For FeTe (Cmme), we search for the biaxial strain in the (001) plane that gives a maximum atomic spin moment of 1.916 μB, within 0.009 μB, using LDA as implemented in SIESTA 5.4.2. Before these calculations, the crystal structures are relaxed with rev-vdW-DF2. We compute this quantity only at -2.4, -1.2, 0, +1.2 and +2.4 %.

The first run, at 0 %, gives 1.802 μB.

Being too low, this result needs a second run to indicate the direction. At -1.2 %, we obtain 1.768 μB.

The value departs further from the target, so the next run lies on the opposite side, at +1.2 %. It yields 1.851 μB.

A linear estimate from the last two runs puts the target near +3.1 %, so we run at +2.4 %, the closest available setting, and obtain 1.921 μB.

The result meets the tolerance, and no further runs are needed.